TaCo3 (R-3m) and biaxial strain in the (0001) plane: a step-by-step search for a wanted volume per atom

Our question is at what biaxial strain in the (0001) plane the volume per atom of TaCo3 (R-3m) reaches 11.33 Å³, allowing a tolerance of 0.03 Å³. To answer it, we run calculations with PET-OMAD-S in UPET 0.3.1. Only -1.2, 0, +1.2 and +2.4 % are available as settings for the runs, and any answer must be chosen from among them.

The first run is made at 0 % and gives a value of 11.53 Å³. With a value that is too high, we can use what physics tells us to pick the next setting. In this case stretching a crystal usually gives it more volume, which points toward −1.2 %, and that setting gives 11.34 Å³. This is close enough to 11.33 Å³ to count as a match, so no further runs are needed. In total we made two runs.